## Searching crystals of space group Fd-3m for a given effective electron mass

The search covers 11 crystals of space group Fd-3m. For each candidate, VASP calculates the effective electron mass with PBE. The target is 0.272 mₑ, with a tolerance of 0.030 mₑ. Earlier calculations give the band gap for every candidate. They are listed below.

| candidate | band gap (eV) |
|---|---|
| Hf3N4 | 0.9 |
| Ta2Cd2O7 | 2.0 |
| Ba2Ta2O7 | 1.1 |
| RbAlO2 | 3.4 |
| WN2 | 0.7 |
| Ge2Bi2O7 | 2.1 |
| Ca2Ta2O7 | 2.3 |
| In2Si2O7 | 1.8 |
| Sc2Ti2O7 | 2.3 |
| La2Ti2O7 | 2.8 |
| Y2Ge2O7 | 3.0 |

Earlier results cover crystals of space group Fd-3m. They show that a larger band gap mostly comes with a larger effective electron mass. The workflow uses this to pick candidates.

The search starts with La2Ti2O7. The result is 0.931 mₑ. This result is too high. The next candidate therefore has a smaller band gap. It is Ba2Ta2O7, with a band gap of 1.1 eV. Its result is 0.802 mₑ. The target is lower than this result. The next choice is WN2, whose band gap is smaller, at 0.7 eV. It gives 0.149 mₑ. A linear estimate from the last two results points to a band gap of about 0.8 eV. The closest remaining candidate is Hf3N4, with 0.9 eV. Its result is 0.269 mₑ. The target of 0.272 mₑ is met by this crystal. The search stops after four runs.